The Debye temperature of 15 crystals with the cubic perovskite structure is calculated one by one with MACE-MPA-0 in MACE 0.3.16 until one comes to 569.63 K within 10.00 K. For each candidate, the mean nearest-neighbour distance is known from earlier calculations:

| candidate | mean nearest-neighbour distance (Å) |
|---|---|
| MnTlF3 | 2.3417 |
| SrNbO3 | 2.2083 |
| RbAsO3 | 2.1264 |
| SrSiO3 | 1.9992 |
| HfPbO3 | 2.2512 |
| LuGaO3 | 2.0570 |
| KTaO3 | 2.1822 |
| SrZrO3 | 2.2720 |
| BaSnO3 | 2.2654 |
| CdPbO3 | 2.2711 |
| CsGaCl3 | 2.8317 |
| AlBiO3 | 2.0610 |
| RbVF3 | 2.3115 |
| ScAgO3 | 2.1691 |
| GdGaO3 | 2.0878 |

Among crystals with the cubic perovskite structure, a larger mean nearest-neighbour distance has mostly gone with a lower Debye temperature in earlier results. The choice of the next candidate relies on this, within crystals with the cubic perovskite structure only.

The search begins with SrSiO3, whose Debye temperature comes out at 793.49 K.

Too high: the search moves to a larger mean nearest-neighbour distance, choosing RbVF3 (2.3115 Å). The result is 413.19 K.

Linear estimate: a mean nearest-neighbour distance of about 2.1830 Å. The nearest remaining candidate, KTaO3 (2.1822 Å), gives 568.47 K.

The search stops here, since this crystal meets the target. Total: three runs.